# Volume per atom of Al2AsP (R3m) as a function of biaxial strain in the (0001) plane

Target: a volume per atom of 22.58 Å³ ± 0.06 Å³ for Al2AsP (R3m). Parameter varied: biaxial strain in the (0001) plane. Method: PET-OMat-S, UPET. Only the settings 0, +1.2, +2.4 and +3.6 % are available for the calculations.

An initial run at 0 % returns 22.16 Å³. The current result is too low. It is known that stretching a crystal usually gives it more volume, so the search moves to +2.4 %, where the value is 22.98 Å³.

Estimate (straight line through the last two runs): about +1.2 %. Next run at +1.2 %, nearest available. Result: 22.56 Å³. That lies within the tolerance, and no further runs are needed.